I searched 9 crystals that contain aluminium for an elastic constant C11 of 231.53 GPa, allowing 1.00 GPa either way, calculating one candidate at a time with GFN1-xTB in tblite.

Each candidate's volume per atom is known from earlier calculations and is given in the following table.

```
candidate    structure  volume per atom (Å³)
AlIn3P4          P-4m2                25.074
Al3GaP4          P-43m                21.663
Al4GaInP6         P3m1                22.360
Al2InAsP4         P3m1                22.371
AlGa4As4N        I-4m2                20.916
AlGa3O6             R3                10.330
Al2Ga3As2P3        R3m                22.377
AlIn6As2P5         R3m                25.919
Al3Ga2As4N       I-4m2                19.912
```

Among crystals that contain aluminium, the earlier calculations mostly pair a larger volume per atom with a lower elastic constant C11. I applied this rule only to crystals that contain aluminium when choosing the next candidate.

1. The first candidate was Al3Ga2As4N. Its elastic constant C11 came out as 121.12 GPa.
2. Since the result was too low, the next candidate needed a smaller volume per atom. I chose AlGa3O6, with 10.330 Å³, and got 231.05 GPa.

That is the crystal I was looking for: AlGa3O6, with 231.05 GPa, found in two runs.